# Screening crystals of space group I-4 for a target longitudinal speed of sound

Which of 11 crystals of space group I-4 has a longitudinal speed of sound of 8.122 km/s, within 0.100 km/s? The longitudinal speed of sound is calculated for one candidate at a time, with r2SCAN in GPAW. For each candidate, earlier calculations provide the mean nearest-neighbour distance. These values are given in the table.

```
candidate    mean nearest-neighbour distance (Å)
Al4SeC2S                                   2.082
In2CdS4                                    2.487
In2CdTe4                                   2.814
In2CdSe4                                   2.612
NaSrLiGeS4                                 2.429
LiGaHg2Te4                                 2.700
Ga4Ge2SeS                                  2.438
AlCdCuHgSe4                                2.476
GaCuHg2Te4                                 2.649
Cd2SnPbP4                                  2.548
ZnCu2SiS4                                  2.213
```

For crystals of space group I-4, earlier results link the mean nearest-neighbour distance and the longitudinal speed of sound. A larger mean nearest-neighbour distance mostly means a lower longitudinal speed of sound. The choice of candidates follows this rule.

The search begins with In2CdS4. Its longitudinal speed of sound is 3.559 km/s. This is under the target. Next is Al4SeC2S, with a smaller mean nearest-neighbour distance of 2.082 Å. The result is 8.134 km/s. The result is close enough to the target of 8.122 km/s. This crystal is the answer, found after two runs.